This section describes a search for the pressure at which the calculated minimum direct gap of CaLi2SiO4 (I-42m) equals 7.74 eV within 0.03 eV. All runs used HSE06@PBE as implemented in GPAW 26.7.0. The atomic positions and cell parameters used were those obtained from a previous PBEsol relaxation. Runs are available at 0, 2.5, 5, 7.5 and 10 GPa and at no other settings.

We began at 7.5 GPa, which yields 8.24 eV. Since the first value is above the target and its dependence on the setting is not yet known, a second run at 2.5 GPa was made. The result is 7.92 eV. A straight line through the last two runs reaches the target at about -0.3 GPa. The nearest available setting is 0 GPa, which gives 7.73 eV. This lies within the tolerance, and the search ends here.